The question is which of 10 crystals that contain zinc reaches a Young's modulus of 51 GPa to within 3 GPa. Candidates are calculated one after another with MACE-MPA-0 in MACE.

Earlier calculations give the following values of volume per atom for the candidates.

| candidate | structure | volume per atom (Å³) |
|---|---|---|
| EuZnCdP2 | P3m1 | 21.7 |
| LaZnPt2 | P6_3/mmc | 19.4 |
| ZnCuRh4O8 | F-43m | 11.5 |
| Mg3Zn4CdO8 | P3m1 | 12.8 |
| Hf4ZnAl6Ag | C2/m | 17.4 |
| Ca2ZnO3 | P-3m1 | 12.7 |
| Mg2ZnCd3O6 | C2/m | 11.7 |
| Zn4Hg4Se3S5 | Cm | 24.8 |
| CaZn5CdCo5 | P3m1 | 15.1 |
| MgZnS2 | R3m | 21.7 |

Within crystals that contain zinc, the volume per atom and the Young's modulus have so far tended to move in opposite directions, those with a larger volume per atom mostly having a lower Young's modulus. This informs the selection. The first candidate is LaZnPt2, and its Young's modulus comes out at 108 GPa. Since the value lies above the target, Zn4Hg4Se3S5 is chosen for its larger volume per atom of 24.8 Å³. Its result is 52 GPa. The crystal sought has thus been found, and the search is complete.